Transverse strain of BaTiNi2Sb2 (R3m) as a function of strain along [0001] under uniaxial stress

We sought the strain along [0001] under uniaxial stress at which the transverse strain of BaTiNi2Sb2 (R3m) reaches -0.279 % within 0.050 %, using PBEsol calculations in VASP. Calculations are available only at the following settings: -2, -1, +1 and +2 %.

At -1 %, the calculation gives 0.246 %. Because a crystal that is stretched in one direction usually shrinks across it, a value that is too high indicates on which side the target lies. The next run was therefore made at +2 % and yielded -0.509 %.

From a linear estimate based on the last two runs, the target should be reached near +1.1 %. The run at +1 %, the nearest available setting, gives -0.255 %. This lies within the tolerance of the target value, and the search therefore stops here.

The calculations described above are listed in the following table in the order in which they were performed.

| strain (%) | transverse strain (%) |
|---|---|
| -1 | 0.246 |
| 2 | -0.509 |
| 1 | -0.255 |